AuPt (WC type): volume per atom controlled by biaxial strain in the (0001) plane

We sought the biaxial strain in the (0001) plane at which the volume per atom of AuPt (WC type) reaches 16.12 Å³ within 0.02 Å³, using PBEsol calculations in the unnamed plane-wave code. Calculations are available only at the following settings: 0, +0.75, +1.5 and +2.25 %.

We began at 0 %, which yields 16.00 Å³. It is known that stretching a crystal usually gives it more volume. As the value so far was too low, the search moved to +1.5 %, where the result was 16.24 Å³. The straight line through the last two points meets the target at roughly +0.75 %. We therefore ran +0.75 %, the nearest available setting, and obtained 16.12 Å³. The result is within the tolerance, so no further runs were required.